For NaSn2As2 (R-3m), a mean nearest-neighbour distance of 2.7638 Å is targeted, with a tolerance of 0.0001 Å. The strain along [1-100] under uniaxial stress is varied, and each setting is calculated with PBEsol in VASP. Only the settings -1.5, -0.75, 0, +0.75 and +1.5 % are accessible in the calculations.

Starting at -1.5 %, the calculation returns 2.7508 Å. The value obtained so far was too low. It is known that stretching a crystal usually moves its atoms apart. The next run therefore used 0 %, on the side this points to. It gave 2.7635 Å. The result moved toward the target without reaching it. A run further along, at +1.5 %, gives 2.7646 Å. The last two runs suggest, by a linear estimate, a setting of about +0.41 %. The closest available one is +0.75 %. It gives 2.7638 Å. This value is within the tolerance. The search ends after four runs.

The table below lists every run described above, in the order in which it was made.

```
strain (%),mean nearest-neighbour distance (Å)
-1.5,2.7508
0,2.7635
1.5,2.7646
0.75,2.7638
```